Using VASP and PBE, we look for the biaxial strain in the (0001) plane at which the calculated density of MgCdS2 (R-3m) equals 4.27 g/cm³, allowing a deviation of 0.01 g/cm³. The calculations in this exercise can only be run at the following settings: -1.5, -0.75, 0, +0.75 and +1.5 %.

Our first run is at 0 %, and it comes out at 4.31 g/cm³. Since the value is too high and stretching a crystal usually lowers its density, there is no need to test settings on the other side. The next run, at +1.5 %, produces 4.22 g/cm³.

If we draw a straight line through the two most recent results, it meets the target near +0.67 %. We therefore run at +0.75 %, the closest setting we can use, and get 4.26 g/cm³. This result is within the tolerance, which completes the search.